### Crystals that contain magnesium: looking for a given band gap

The task is to find which of 15 crystals that contain magnesium has a band gap of 7.15 eV, within 0.30 eV. We calculate the band gap for one candidate at a time with PBEsol+D3(BJ) in Quantum ESPRESSO 7.5. All structures used here were first relaxed with r2SCAN.

Before starting, here is the mean atomic mass of every candidate, taken as known.

```
candidate           structure  mean atomic mass (u)
KMgF3        cubic perovskite                  24.1
MgHgTe2                P4/mmm                 120.0
MgHgTe2                 Fd-3m                 120.0
Mg2Zn2CdTe5             I-4m2                  93.0
Mg7CdSi4                P-43m                  32.9
Mg3ZnO4                  Pmmm                  25.3
MgGeAs2                 I-42d                  61.7
MgIn4CdTe8              F-43m                 115.5
MgZn5Se6                 Pmm2                  68.8
Mg3ZnTe4                P-43m                  81.1
MgZn2CdS4                P3m1                  49.5
NaMgSb                 P4/nmm                  56.4
Mg2ZnCdO4                R-3m                  36.3
MgZn5Te6                 Pmm2                  93.1
CsMgF3       cubic perovskite                  42.8
```

Among crystals that contain magnesium, a higher mean atomic mass mostly goes with a smaller band gap, according to earlier results. That helps us decide which candidate to try.

We start with MgZn2CdS4, which gives 1.54 eV. Since the result is too low, the next candidate should have a lower mean atomic mass. We take KMgF3 (24.1 u) and get 7.19 eV. This is the crystal we were looking for, so the search stops here.